InAs (zinc blende) and share of In replaced by Al: a step-by-step search for a wanted Debye temperature

Our question is at what share of In replaced by Al the Debye temperature of InAs (zinc blende) reaches 327.2 K, allowing a tolerance of 7.0 K. To answer it, we run calculations with PBEsol in Quantum ESPRESSO. Only 0, 25, 50, 75 and 100 % are available as settings for the runs, and any answer must be chosen from among them.

To get started, we calculate at 100 % and obtain 381.9 K. Since the first run sat at the edge of the available settings and its value was too high, all remaining candidates lie on one side. Of these, 50 % comes next, and it gives 293.5 K. The last two runs define a straight line that crosses the target at around 69 %. At 75 %, the closest setting to that, the result is 331.3 K. That result is close enough to the target, 327.2 K, and the search ends after three runs.

It helps to see the runs side by side, so the table that follows collects them in the order we ran them.

| share replaced (%) | elastic Debye temperature (K) |
|---|---|
| 100 | 381.9 |
| 50 | 293.5 |
| 75 | 331.3 |